The task is to find the strain along [100] under uniaxial stress at which CrMoBiSb3 (Pm) has a maximum atomic spin moment of 2.447 μB, allowing a deviation of 0.004 μB. To do so, we perform calculations with PBEsol in GPAW. It should be kept in mind that runs are possible at -2.4, -1.2, 0, +1.2 and +2.4 % and at no other settings.

We begin at 0 % and obtain 2.437 μB. The value is below the target, but one run alone does not show which way to move. A second run at +2.4 % yields 2.801 μB. Since the results at 0 % and +2.4 % enclose the target, the next run is at +1.2 %, between the two. The result is 2.446 μB. This is within the tolerance of the target, so the search ends here after three runs.

Each run mentioned in this section appears in the table below, in chronological order.

<table>
<tr><th>strain (%)</th><th>max. spin moment of an atom (μB)</th></tr>
<tr><td>0</td><td>2.437</td></tr>
<tr><td>2.4</td><td>2.801</td></tr>
<tr><td>1.2</td><td>2.446</td></tr>
</table>